This entry documents a search among 9 crystals of space group R3 for a transverse speed of sound of 4.45 km/s (tolerance 0.10 km/s), evaluating candidates individually with r2SCAN in the unnamed code.

The table below lists, for each candidate, the mean nearest-neighbour distance obtained in earlier calculations.

```
candidate  mean nearest-neighbour distance (Å)
MgSc2HfO6                                2.048
Mg2SiSnO6                                1.877
Cd6Se5S                                  2.610
LaSc2AlO6                                2.015
MgZnSi2O6                                1.811
Hg6Se5S                                  2.625
Zn6Se5S                                  2.404
Ga3InO6                                  1.950
Sc2AlInO6                                1.979
```

For crystals of space group R3, earlier results indicate that mean nearest-neighbour distance and transverse speed of sound mostly move in opposite directions. Candidates with a larger mean nearest-neighbour distance are therefore expected to have a lower transverse speed of sound.

Zn6Se5S is taken first. Its transverse speed of sound comes out as 2.44 km/s. Too low, so the search moves to a smaller mean nearest-neighbour distance. Ga3InO6, with 1.950 Å, gives 3.64 km/s. This result is too low. A crystal with a smaller mean nearest-neighbour distance is therefore next. This is MgZnSi2O6, with a mean nearest-neighbour distance of 1.811 Å. It gives 4.93 km/s. A straight line through the last two results puts the target at a mean nearest-neighbour distance of about 1.863 Å. Of the remaining candidates, Mg2SiSnO6 comes nearest (1.877 Å) and gives 4.60 km/s. The search closes here without a result. According to the results collected and the rule used to guide the search, a crystal meeting the aim would have a mean nearest-neighbour distance from 1.877 Å to 1.950 Å, and no untried candidate lies in this range. The closest approach, 4.60 km/s, belongs to Mg2SiSnO6.